Crystals that contain selenium: identification of a crystal with a specified bulk modulus

Which of 11 crystals that contain selenium has a bulk modulus of 34.96 GPa, within 0.80 GPa? The bulk modulus is calculated with PET-OMat-S in UPET, one candidate at a time. Values of volume per atom for the candidates are known from earlier calculations and are given in the following table.

```
candidate,volume per atom (Å³)
MgCd4SeS4 (R3m),26.26
Zn3SeS2 (Imm2),21.28
Ba2Sr2TeSe3 (P4mm),36.36
Cd5TeSe3S (Pm),30.33
Co2SbAsSe2 (P2_1),17.17
Ba2NbAlSe6 (P4/mmm),26.95
ZnCdSe2 (Pmc2_1),26.62
Al4HgAs4Se (R3m),24.69
Mn4Hg2SeS5 (P3m1),24.46
AlPbAsSe (P4/mmm),24.53
Zn4Be2TeSe3S2 (Cm),21.20
```

For crystals that contain selenium, a larger volume per atom has mostly been found together with a lower bulk modulus in earlier results. The next candidate was selected on this basis.

The search begins with AlPbAsSe, which gives 55.95 GPa. To bring the value down, Cd5TeSe3S is calculated (volume per atom 30.33 Å³, larger): 43.30 GPa. Linear estimate: volume per atom about 34.15 Å³. The closest remaining candidate is Ba2Sr2TeSe3, at 36.36 Å³. Result: 34.83 GPa. With this result the search ends, since this crystal is the one being looked for.